### Finding the shear strain between [0001] and [1-100] at which SiC (R3m) reaches a target band gap

For SiC (R3m), which shear strain between [0001] and [1-100] brings the band gap to 1.498 eV, within 0.020 eV? We calculate it with PBEsol, using VASP. The available runs are at 0, +2.25, +4.5 and +6.75 % only.

The first run, at 0 %, gives 1.735 eV.

The first run used an end of the available range and gave a value above the target. Only settings on one side remain, so +2.25 % is run next. It gives 1.625 eV.

From the last two runs, a straight line gives about +4.8 %. Closest available is +4.5 %, which gives 1.496 eV.

That is within the tolerance, so the search stops here.